Locating a desired minimum direct gap among crystals of space group C2/m

Among 9 crystals of space group C2/m, we searched for one with a minimum direct gap of 0.6 eV, within 0.1 eV, calculating the minimum direct gap with r2SCAN in VASP for one candidate at a time. All calculations used structures previously relaxed with PBEsol. For all candidates, the mean atomic mass was available beforehand and is listed below.

```
candidate  mean atomic mass (u)
Cd3SeS2                   80.05
Rb4PdPtC4                 69.14
ScInO3                    41.55
Pb7TeSe6                 146.56
HfSi3O8                   32.56
Mg2ZnCdO4                 36.30
V2O5                      25.98
Mg2ZnCdS4                 44.33
Mg5Cd2O7                  32.74
```

The selection relied on a trend observed earlier for crystals of space group C2/m: where the mean atomic mass was higher, the minimum direct gap was mostly smaller.

First, 3.6 eV was obtained for ScInO3. This result was too high, so a crystal with a higher mean atomic mass was taken next: Pb7TeSe6, with 146.56 u, gave 0.6 eV. This value fell within the tolerance, so the crystal was accepted and the search was concluded.